# Tuning the volume per atom of Zn3Al2Ge3N8 (Pm) through the strain along [100] under uniaxial stress

I looked for the strain along [100] under uniaxial stress at which Zn3Al2Ge3N8 (Pm) has a volume per atom of 11.42 Å³, within 0.01 Å³. The runs used PBEsol in VASP. The calculations can only be done at -2.4, -1.6, -0.8 and 0 %, so those are the values to pick from.

The first run, at 0 %, gave 11.47 Å³. So far the value is too high. Since stretching a crystal usually gives it more volume, the next setting should be -1.6 %. It gives 11.42 Å³. This lies within the tolerance of the target. The search took two runs.